# Searching crystals of space group P4/mmm for a crystal with a target volume per atom

Among 12 crystals of space group P4/mmm, I searched for one whose volume per atom is 12.881 Å³ to within 0.100 Å³. Each candidate was calculated separately with PBE in the unnamed plane-wave code.

I list the candidates with their mean atomic mass, which was available before the search.

```
candidate,mean atomic mass (u)
KTa2AgO6,60
VRuN2,45
Sr2ZrRuO6,46
K2IrMoO6,46
ZrSnPb2O6,72
KTi2BiO6,44
Ba3Hf2TaO9,73
Li2TiMoO6,25
KLaHf2O6,63
Ba3Zr2HfO9,61
NaMg2Ta3O10,48
SrEuS2,76
```

Earlier results for crystals of space group P4/mmm link the two properties: a higher mean atomic mass mostly means a larger volume per atom. I pick the candidate accordingly.

I began with VRuN2, whose volume per atom I calculated as 9.442 Å³. The result is below the target. Next came KTa2AgO6, with a higher mean atomic mass of 60 u, which gave 12.877 Å³. With this result inside the tolerance, I have found the crystal, after two runs.